The band gap of MgZnO2 (P-4m2) should come to 1.73 eV, within 0.01 eV. Runs with LDA in CP2K 2026.2 search for the biaxial strain in the (100) plane that gives it. Calculations can be done at -1.2, 0, +1.2 and +2.4 % and at no other settings.

First run at +2.4 %: 1.63 eV. The opening run took the outermost setting and fell short of the target. This leaves a single direction open. Moving to +1.2 % gives 1.73 eV. The target, 1.73 eV, is reached within tolerance, so the search ends here after two runs.